## Finding a target mean nearest-neighbour distance among crystals that contain tin

The goal is a mean nearest-neighbour distance of 2.2221 Å, with a tolerance of 0.0200 Å. We go through 11 crystals that contain tin one at a time and calculate the mean nearest-neighbour distance with PBE in VASP.

The following table gives the mean atomic mass of the candidates, known before the search.

\begin{tabular}{lr}
\hline
candidate & mean atomic mass (u) \\
\hline
Sn2SeS3 (Ima2) & 68.8 \\
Si9GeSn6 (R3m) & 64.9 \\
Mg2Zn2Ge3SnO12 (R3) & 35.4 \\
Zn6SnO7 (Imm2) & 44.5 \\
Ge4Sn (I-4m2) & 81.8 \\
SrSnO3 (cubic perovskite) & 50.9 \\
Sn3SeS2 (P-3m1) & 83.2 \\
Ge7Sn (Pmm2) & 78.4 \\
SnC (rock salt) & 65.4 \\
ZrGeSnC (Pmm2) & 73.6 \\
Hf3SnPb2O9 (P4/mmm) & 80.8 \\
\hline
\end{tabular}

Earlier results for crystals that contain tin show that those with a higher mean atomic mass mostly have a larger mean nearest-neighbour distance. This guides the choice of the next candidate. A calculation on ZrGeSnC opens the search and returns 2.3152 Å. Since the value is too high, the next choice is SnC, with a lower mean atomic mass of 65.4 u. The calculation returns 2.4000 Å. The result for SnC moves away from the target, against the rule of thumb, so the mean atomic mass does not decide the outcome alone. The search continues. Since the value is too high, the next choice is Si9GeSn6, with a lower mean atomic mass of 64.9 u. The calculation returns 2.4757 Å. For Si9GeSn6, the rule of thumb fails: the result moves away from the target. The mean atomic mass is therefore only a rough guide, and we keep searching. Since the value is too high, the next choice is SrSnO3, with a lower mean atomic mass of 50.9 u. The calculation returns 2.2263 Å. This crystal matches the target of 2.2221 Å, so no further candidate is needed.